Goal: find the biaxial strain in the (100) plane at which the strain normal to the plane of Ni2PdPtSi4 (Pm) reaches -1.546 %, within 0.200 %. Calculations with PBE in CP2K 2026.2 are used to answer this. We can run at -2, -1, +1 and +2 %, with nothing in between.

A first run is made at -2 % and gives 2.030 %. Because a crystal that is stretched in a plane usually gets thinner across it, a value that is too high means stepping toward -1 %. Result: 0.908 %. Fitting a straight line to the last pair of runs points to about +1.2 %. At +1 %, the nearest setting on offer, the result is -0.798 %. A straight line through the last two runs reaches the target near +1.9 %. The nearest available setting is +2 %, which gives -1.551 %. That is within tolerance, so the search stops here.